We want the lattice parameter a of TiSnN2 (R-3m) at 3.0247 Å, within 0.0050 Å. Calculations with LDA in VASP tell us which pressure achieves this. The answer has to come from a fixed set of settings, because runs are possible only at 0, 5, 10 and 15 GPa.

A first calculation at 0 GPa gives 3.0664 Å.

So far the result is too high. We know that pressure usually shortens the lattice parameters. This points us to 10 GPa, and the run there gives 3.0146 Å.

Since 0 GPa and 10 GPa bracket the target, we try 5 GPa, which lies between them, and get 3.0390 Å.

We find no setting within the tolerance. The results for 5 GPa and 10 GPa enclose the target, 3.0247 Å, and 10 GPa lies closest at 3.0146 Å. Drawing a straight line between the two, we estimate the target at about 7.9 GPa.